A series of PET-MAD-S 1.6 calculations with UPET was used to identify the strain along [0001] under uniaxial stress at which the uniaxial stress of TaCr3CN3 (P3m1) comes to −10.51 GPa, within 1.00 GPa. Calculations are available only at the following settings: -1.6, -0.8, +0.8 and +1.6 %.

At +1.6 %, the calculation gives 9.47 GPa. It is known that more stretching needs more tensile stress. As the value so far was too high, the search moved to +0.8 %, where the result was 4.88 GPa.

The straight line through the last two points meets the target at roughly −1.88 %. We therefore ran −1.6 %, the nearest available setting, and obtained −9.87 GPa. The tolerance is thus satisfied, and the search terminates after three runs.